Which of 17 crystals that contain iron has a maximum atomic spin moment of 2.2 μB, to within 0.1 μB? Candidates are calculated one after another with PBEsol in CP2K. The crystal structures had been relaxed with PBE before these calculations were performed.

The density of states near the Fermi level of each candidate is known from earlier calculations and is listed below.

```
candidate           DOS within 0.2 eV of the Fermi level (states/eV per atom)
Fe5Co3 (Cmmm)                                                           0.593
ScFe2CuS4 (P4/mmm)                                                      0.582
SrCaFe2O6 (P4/mmm)                                                      0.201
ZrTiFe2H2 (Amm2)                                                        0.831
Fe5Mo3 (Im-3m)                                                          1.032
Ba2FeMoO6 (Fm-3m)                                                       0.193
SrFeO2 (P4/mmm)                                                         0.467
CrFeBP (Pmn2_1)                                                         1.330
Fe7Co (P2/m)                                                            0.722
FeCo7 (P4/mmm)                                                          1.025
Fe2Ni (P-3m1)                                                           1.189
FeBC (P6_3mc)                                                           0.359
MnFe4Co3Pt2 (Pm)                                                        0.583
CaFeO2 (P4/mmm)                                                         0.426
FeSiGe (Ima2)                                                           0.419
Fe2PCl (P-4m2)                                                          0.811
MgFeO2 (P4/mmm)                                                         0.407
```

For crystals that contain iron, previous results show a tendency for the maximum atomic spin moment to be smaller where the density of states near the Fermi level is higher. This is used to guide the search.

ZrTiFe2H2 is taken as the starting candidate, and its maximum atomic spin moment is found to be 0.0 μB. Too low. The search turns to Ba2FeMoO6, whose density of states near the Fermi level of 0.193 states/eV per atom is lower, and finds 3.9 μB. A straight line through the last two results puts the target at a density of states near the Fermi level of about 0.471 states/eV per atom. Among the remaining candidates, SrFeO2 comes nearest, with 0.467 states/eV per atom, and it gives 3.0 μB. From the last two results, a linear estimate suggests a density of states near the Fermi level of about 0.711 states/eV per atom. The nearest candidate still available is Fe7Co, with a density of states near the Fermi level of 0.722 states/eV per atom. It returns 2.5 μB. A linear estimate from the two most recent results places the target near a density of states near the Fermi level of 0.875 states/eV per atom. The closest remaining candidate is Fe2PCl (0.811 states/eV per atom), which yields 2.2 μB. The result is within the tolerance, and the search ends with this crystal.